**Adjusting the biaxial strain in the (11-20) plane until GeSiC2 (R3m) has the wanted in-plane stress**

I search for the biaxial strain in the (11-20) plane that gives GeSiC2 (R3m) an in-plane stress of -2.59 GPa, within 0.50 GPa. The runs use PBEsol in GPAW. Keep in mind that the setup allows -1, -0.5, +0.5 and +1 % and nothing else.

My first run is at +1 %. It gives 4.95 GPa.

The value so far is too high. Since more stretching needs more tensile stress, I move to +0.5 %, which gives 2.52 GPa.

The linear estimate from the last two runs puts the target at about -0.55 %. At -0.5 %, the closest setting I can use, the value is -2.59 GPa.

That is within the tolerance, and the search stops here.

Here are all of those runs in one table, in the order I made them.

```
strain (%)	in-plane stress (GPa)
1	4.95
0.5	2.52
-0.5	-2.59
```